We want the mean nearest-neighbour distance of MgAuSb (half-Heusler) to come to 2.7804 Å, give or take 0.0010 Å, by changing the biaxial strain in the (001) plane. Each run is a calculation with HSEsol in VASP. Only the following settings are available for runs: -2, -1, 0, +1 and +2 %.

At 0 %, the starting point, the result is 2.7776 Å.

Here stretching a crystal usually moves its atoms apart. With the value so far too low, that places the next run at +2 %, and the result there is 2.7923 Å.

The results at 0 % and +2 % bracket the target. A run at +1 %, between the two, yields 2.7848 Å.

Between 0 % and +1 %, which are adjacent settings, the result crosses the target of 2.7804 Å. Neither of them is within the tolerance, however. Of the two, 0 % comes closest with 2.7776 Å. Drawing a straight line between the two results, we would expect the target at about +0.4 %.